**Finding the biaxial strain in the (0001) plane that gives GeSb4Te7 (P-3m1) the volume per atom we want**

Suppose we want the volume per atom of GeSb4Te7 (P-3m1) to be 33.7 Å³, give or take 0.1 Å³. What biaxial strain in the (0001) plane is needed? Calculations with rVV10, using the unnamed plane-wave code, will tell us. Each calculation has to use one of the settings listed here: -1, 0, +1 and +2 %.

Starting at 0 %, we obtain 33.1 Å³. So far the value is too low. Since stretching a crystal usually gives it more volume, the next setting to try is +1 %, which gives 33.4 Å³. If we draw a straight line through the last two results, it meets the target at roughly +2.0 %. We therefore run at +2 %, the closest available setting, and get 33.7 Å³. That is close enough to the target of 33.7 Å³, and we can stop.